Which of 13 crystals of space group R3 has a longitudinal speed of sound of 7.66 km/s, within 0.20 km/s? We calculate the longitudinal speed of sound for one candidate at a time, with r2SCAN in VASP. The mean nearest-neighbour distance of every candidate is already known from earlier calculations. Here they are.

| candidate | mean nearest-neighbour distance (Å) |
|---|---|
| TiPbBi2O6 | 2.10 |
| Co3IrSi4 | 2.32 |
| AlGa3O6 | 1.90 |
| ScAlGa2O6 | 1.93 |
| Cd6Se5S | 2.61 |
| Co3PdSi4 | 2.33 |
| Al3GaO6 | 1.87 |
| Si13Ge | 2.36 |
| Co3PtSi4 | 2.34 |
| PdPt3Te5Se3 | 2.65 |
| Hg6Se5S | 2.63 |
| Si13Sn | 2.37 |
| Co3NiSi4 | 2.30 |

The choice follows a trend seen in earlier results for crystals of space group R3. In these crystals, the longitudinal speed of sound mostly falls as the mean nearest-neighbour distance rises. A larger mean nearest-neighbour distance usually means a lower longitudinal speed of sound. The search begins with Co3PdSi4. The calculation gives 6.96 km/s. That falls short. Next is Co3NiSi4, whose mean nearest-neighbour distance is smaller at 2.30 Å. The calculation yields 7.66 km/s. This crystal is the one that was sought, and the search stops.